### Search for the biaxial strain in the (110) plane that gives YInF6 (P4/mmm) the wanted band gap

Calculations with r2SCAN (unnamed code) were used to establish which biaxial strain in the (110) plane brings the band gap of YInF6 (P4/mmm) to 5.41 eV, with a tolerance of 0.01 eV. At -1.5, -0.75, 0, +0.75 and +1.5 %, and at no other setting, runs could be performed.

A value of 5.36 eV is obtained in the first run, at 0 %. This is below the target, and since a single run does not show which direction to take, a second run follows at +1.5 %, giving 5.24 eV. Next, -0.75 % is chosen as the available setting nearest to -0.62 %, where a straight line through the last two results meets the target. It gives 5.41 eV. The result meets the target of 5.41 eV within the tolerance, which ends the search.

The table below collects every run from the preceding text, in the order of execution.

| strain (%) | band gap (eV) |
|---|---|
| 0 | 5.36 |
| 1.5 | 5.24 |
| -0.75 | 5.41 |